Here the question is which of 11 crystals of space group P2/m that contain molybdenum reaches a longitudinal speed of sound of 5.262 km/s, within 0.040 km/s. We answer it by calculating one candidate after another with EAM in LAMMPS.

The table below collects the volume per atom of every candidate, taken from earlier calculations.

```
candidate	volume per atom (Å³)
W3Mo5	15.825
ZrW2Mo	17.005
WMo3	15.751
NiMo3	14.953
TaWMo2	16.225
TiTaMo2	16.565
TiMo3	16.077
TiMo7	15.825
TaW2Mo	16.279
AgMo3	16.404
AlAgPt2Mo12	16.261
```

Among crystals of space group P2/m that contain molybdenum, a larger volume per atom mostly goes with a lower longitudinal speed of sound, as earlier results show. The search uses this to pick candidates.

1. The first candidate is AlAgPt2Mo12, and its longitudinal speed of sound is 5.927 km/s.
2. That is too high, so the next candidate has a larger volume per atom: ZrW2Mo, at 17.005 Å³. It gives 5.240 km/s.

With this result, the search has found the crystal it looks for.